# Selecting among films that contain tellurium by electron affinity

This section looks for one among 11 films that contain tellurium with an electron affinity of 4.263 eV, within 0.050 eV. Candidates are calculated one at a time with PBE in CP2K 2026.2.

Below, the band gap of each candidate is given. All values stem from earlier calculations.

```
candidate	crystal structure	film	band gap (eV)
ZrGeTe4(110)	Cmc2_1	7.7 Å	0.391
Zn5TeS4(100)	I-4m2	6.0 Å	1.343
GeTe(11-20)	R3m	6.3 Å	0.600
Y2Te2O(11-20)	P-6m2	4.0 Å	0.735
Sb4Te5Se(010)	Cm	4.2 Å	1.424
HgZnTe2(11-20)	P3m1	4.5 Å	2.022
GeSnTeSe(11-20)	R3m	8.5 Å	0.766
PdTe2(001)	Pa-3	6.8 Å	0.182
Cd2HgTe2Se(100)	I-4m2	6.9 Å	1.021
Sb4Te3Se3(110)	C2/m	14.0 Å	0.604
ZnCdTe2(11-20)	R3m	4.5 Å	2.158
```

Earlier work on films that contain tellurium gives a rule. A larger band gap mostly means a smaller electron affinity. The search follows this rule.

The search starts with Zn5TeS4(100). It gives 3.730 eV. This is too low. So the next candidate should have a smaller band gap. It is Y2Te2O(11-20), with a band gap of 0.735 eV. It gives 3.431 eV. The result for Y2Te2O(11-20) goes the wrong way. The band gap is therefore not the only factor. The search continues. To raise the result, the search moves to a smaller band gap, selecting PdTe2(001) (0.182 eV). The value obtained is 4.708 eV. By a linear estimate, the target needs a band gap of about 0.375 eV. Among the remaining crystals, ZrGeTe4(110) is closest (0.391 eV). It gives 4.340 eV. On a straight line through the last two points, the target lies at a band gap of about 0.435 eV. GeTe(11-20), with 0.600 eV, is nearest among those left. Its result is 4.254 eV. So this crystal meets the target of 4.263 eV. The search stops.